Which of 12 crystals that contain sulfur has a band gap of 1.336 eV, within 0.070 eV? This was determined by calculating the band gap of one candidate at a time in GPAW 26.7.0 with TASK. Prior to these calculations, the geometries were relaxed using another method, HSE06. The known values of mean atomic mass for all candidates are given in the following table.

<table>
<tr><th>candidate</th><th>mean atomic mass (u)</th></tr>
<tr><td>GaAuS2 (I-42d)</td><td>83</td></tr>
<tr><td>CuAgHgSiS4 (I-4)</td><td>66</td></tr>
<tr><td>ZnCu2GeSe2S2 (C2)</td><td>61</td></tr>
<tr><td>CaS (P6_3/mmc)</td><td>36</td></tr>
<tr><td>AgGaS2 (I-42d)</td><td>60</td></tr>
<tr><td>YAgS2 (P-42_1m)</td><td>65</td></tr>
<tr><td>CuInS2 (I-42d)</td><td>61</td></tr>
<tr><td>CuSbS2 (Pnma)</td><td>62</td></tr>
<tr><td>CuAgSb2S4 (Pmn2_1)</td><td>68</td></tr>
<tr><td>ScAgS2 (I-42d)</td><td>54</td></tr>
<tr><td>YScAg2S4 (Cmm2)</td><td>60</td></tr>
<tr><td>HfCd2Cu4SnS8 (Amm2)</td><td>65</td></tr>
</table>

The choice was guided by a trend seen in earlier results for crystals that contain sulfur: a higher mean atomic mass mostly comes with a smaller band gap.

ScAgS2 was calculated first and gives 2.611 eV.

To bring the result down, CuAgSb2S4 was tried, having a higher mean atomic mass of 68 u. It gives 1.273 eV.

A value of 1.273 eV is found for CuAgSb2S4, which meets the target. Two runs were made.